At which biaxial strain in the (0001) plane does the effective hole mass of AlGa2InSe4 (P3m1) reach 0.28 mₑ, within 0.01 mₑ? We answer this with calculations using PBE+D4 in CP2K. Before these calculations, the structures had been relaxed with PBE+D3(BJ), which is a different method. For this question, the set of allowed settings is fixed: -2, -1, 0, +1 and +2 %.

Starting at -1 %, the calculation gives 0.32 mₑ. The result is too high, and one point does not give a direction. A second run at 0 % gives 0.28 mₑ. This lies within the tolerance around the target, and the search is complete after two runs.